Our question is this: which biaxial strain in the (110) plane brings the band gap of Ba2HfTiO6 (P4/mmm) to 2.26 eV, to within 0.01 eV? To find out, we run calculations with PBEsol in VASP. For this question, the runs are limited to -3.6, -2.4, -1.2 and 0 %. Other settings cannot be computed here.

For a start, we try 0 %, which gives 2.29 eV.
Here is what we know so far: the first run used the end of the range, and its value is too high. The remaining settings all lie on one side of it. Trying −2.4 % next, we get 2.23 eV.
If we draw a straight line through the last two results, it hits the target at about −1.2 %. We run the nearest available setting, −1.2 %, and get 2.26 eV.
This falls within the tolerance, so the search is finished.